Candidates come from a set of 10 crystals that contain indium, and PW91 calculations in FLEUR give the band gap of each in turn until one reaches 0.65 eV, within 0.04 eV. Before these calculations, we relax all crystal structures with PBE.

We already know the mean atomic mass of each candidate. The values follow.

```
candidate   structure  mean atomic mass (u)
Y2ScInN4         Pmmm                    49
InSb             Pmmn                   118
In2Fe3           R-3m                    79
NaGdInHg       P4/nmm                   124
AlInO3            R3c                    38
GaInTe2          R-3m                   110
ZrInCuBi       P4/nmm                   120
Al2GaInSb4      P-4m2                    91
Sc5InN6          Cmmm                    35
InAlN2           P3m1                    42
```

The choice follows a trend in earlier results for crystals that contain indium: where the mean atomic mass is higher, the band gap is mostly smaller. A calculation on In2Fe3 opens the search and returns 0.00 eV. To bring the result up toward the target, we choose a lower mean atomic mass: Y2ScInN4 with 49 u, giving 0.66 eV. With this result, the crystal matches the target, and the search finishes.